## Pt2SiGe (Pmc2_1): setting the volume per atom by changing the biaxial strain in the (001) plane

At which biaxial strain in the (001) plane does the volume per atom of Pt2SiGe (Pmc2_1) reach 15.449 Å³, within 0.020 Å³? Calculations with PBEsol in GPAW answer this. Only the values -1, 0, +1 and +2 % can be sampled in the calculations.

The search begins at 0 %, which gives 15.585 Å³.

The value so far is too high. We know that stretching a crystal usually gives it more volume. The next run therefore used −1 %. It gave 15.445 Å³.

The value is within the tolerance. No further runs are needed. The search took two runs.

The runs, interpolated, place an exact 15.449 Å³ at about −0.97 %.